Our task is to find, among 10 crystals of space group R-3m, a crystal with a bulk modulus of 173.1 GPa, within 8.0 GPa. Each candidate gets its own PBEsol calculation in GPAW 26.7.0. From earlier calculations we already have the mean nearest-neighbour distance of each candidate, and we put them in a table.

```
candidate  mean nearest-neighbour distance (Å)
ZrTaGe2                                 2.6314
ZrAg                                    2.9592
NaYS2                                   2.7644
MgHf2B6                                 2.0256
InBiTe2                                 3.1627
Cu7AgO4                                 1.8571
BaPbH6                                  2.0397
MnPt                                    2.6681
LuHf2B6                                 2.0511
K4TeSe                                  3.3270
```

For crystals of space group R-3m, earlier results tell us something useful: when the mean nearest-neighbour distance is larger, the bulk modulus is mostly lower. So we let the mean nearest-neighbour distance steer the search.

1. We start with NaYS2, and its bulk modulus comes out at 49.1 GPa.
2. That lands too low. We choose MgHf2B6, which has a smaller mean nearest-neighbour distance of 2.0256 Å, and get 225.1 GPa.
3. That is too high, so we pick a crystal with a larger mean nearest-neighbour distance: MnPt, at 2.6681 Å, which gives 173.7 GPa.

So this is the crystal we are looking for, and we stop after three runs.